For MoSe2 (R3m), the aim is a band gap of 0.734 eV, within 0.004 eV, by adjusting the biaxial strain in the (0001) plane. Each run is calculated with LDA in FLEUR. The geometries come from an earlier relaxation with PBE+D3(BJ). No settings other than -1, 0, +1 and +2 % were accessible to the calculations.

The first run, at 0 %, gives 0.697 eV.

Since the value is too low and one run leaves the direction open, the next run is at +2 %, giving 0.649 eV.

Drawn through the last two runs, a straight line meets the target at about -1.5 %. The next run is at -1 %, the nearest setting, and gives 0.731 eV.

The search thus ends after three runs, the target of 0.734 eV being met within the tolerance.